# Locating the biaxial strain in the (0001) plane at which Si3Ge3N8 (P-6) reaches a set volume per atom

At which biaxial strain in the (0001) plane does the volume per atom of Si3Ge3N8 (P-6) reach 11.27 Å³, within 0.05 Å³? We answer this with PBEsol calculations in VASP 6.6.1. The available runs cover -1.5, 0, +1.5 and +3 % and no other settings.

The search begins at +3 %, which gives 11.92 Å³. The current result is too high, and stretching a crystal usually gives it more volume. The search accordingly continues with 0 % and obtains 11.36 Å³. Since the last step fell short, we go on to -1.5 %, which returns 11.10 Å³. Neither -1.5 % nor 0 % meets the tolerance, although the target of 11.27 Å³ lies between their results and the two settings are neighbours. The closest result is 11.36 Å³, from 0 %. Drawing a straight line between both results gives about -0.5 % for the target.